Locating a crystal with a given band gap among sheets that contain lead

A band gap of 2.5 eV is wanted, within 0.1 eV. The candidates are 13 sheets that contain lead. Each is calculated in turn, with PBE+D3(BJ) in VASP.

For each candidate, mean nearest-neighbour distance has already been calculated. The results are given in the table.

| candidate | form | mean nearest-neighbour distance (Å) |
|---|---|---|
| MgPbO2 | 2 layers | 2.098 |
| CdPb3O4 | single layer | 2.307 |
| SiPbCS | 2 layers | 2.033 |
| Al2GePbI2 | parallel, I over Al | 2.828 |
| TaPbPCl | 3 layers | 2.541 |
| SiPbN2 | 3 layers | 1.889 |
| Sn3PbO4 | 3 layers | 2.242 |
| MgPb3I8 | single layer | 3.108 |
| MnPbI2Cl2 | single layer | 2.752 |
| SrPbI2Br2 | single layer | 3.118 |
| PbIBr | single layer | 3.121 |
| SnPbI6 | 2 layers | 2.945 |
| SnPbO2 | 2 layers | 2.282 |

Among sheets that contain lead, a larger mean nearest-neighbour distance has mostly been found together with a larger band gap. The choice of candidates is guided by this. For SnPbI6, taken first, a band gap of 0.7 eV is found. The result is too low. A larger mean nearest-neighbour distance is therefore sought. PbIBr is chosen (3.121 Å), and it gives 2.8 eV. By a linear estimate, a mean nearest-neighbour distance of about 3.096 Å is needed. The closest remaining candidate is MgPb3I8 (3.108 Å). The result is 2.7 eV. Among the untried candidates, none has a mean nearest-neighbour distance between 2.945 Å and 3.108 Å. This interval is where the wanted crystal is expected, given the results so far and the search rule. The search is therefore ended without a hit. The closest value was 2.7 eV, for MgPb3I8.